At what pressure does Y2CdS4 (spinel) reach a lattice parameter a of 11.129 Å, within 0.004 Å? Calculations with r2SCAN+D3(BJ)-ATM in the unnamed plane-wave code can answer that, as follows. Of all the settings one might want, only 0, 0.5, 1 and 1.5 GPa can actually be computed.

Starting at 0 GPa, the calculation gives 11.207 Å. Here it helps to recall that pressure usually shortens the lattice parameters. The value is currently too high, so the next run uses 1 GPa and gives 11.155 Å.

Drawing a straight line through the last two points puts the target near 1.50 GPa. I used 1.5 GPa, the closest available setting, and got 11.131 Å. That falls within the tolerance around the target, which ends the search.

Below is a summary of the runs discussed so far, listed in the order they were done.

| pressure (GPa) | a (Å) |
|---|---|
| 0 | 11.207 |
| 1 | 11.155 |
| 1.5 | 11.131 |